This section asks what biaxial strain in the (0001) plane brings the band gap of PbSbAsO6 (P312) to 1.78 eV. A tolerance of 0.04 eV applies, and the calculations use PBEsol in GPAW. The accessible settings are limited to -2.4, -1.2, 0, +1.2 and +2.4 %.

At 0 %, the first calculation gives 1.99 eV.

This value is too high. One run does not show which way to move, so a second run is made at +1.2 %. It gives 1.78 eV. With this value the target is reached within the tolerance. The search is complete.